At which strain along [1-100] under uniaxial stress does the transverse strain of SiGe3 (P3m1) reach 0.466 %, within 0.040 %? Calculations with PBE in CP2K answer this. The settings available for runs are -2.4, -1.2, +1.2 and +2.4 %, and no others.

We start at -1.2 %. The result is 0.220 %. So far the result is too low. Since a crystal that is stretched in one direction usually shrinks across it, the next run uses -2.4 %. The result is 0.452 %. This result meets the target. The search stops after two runs.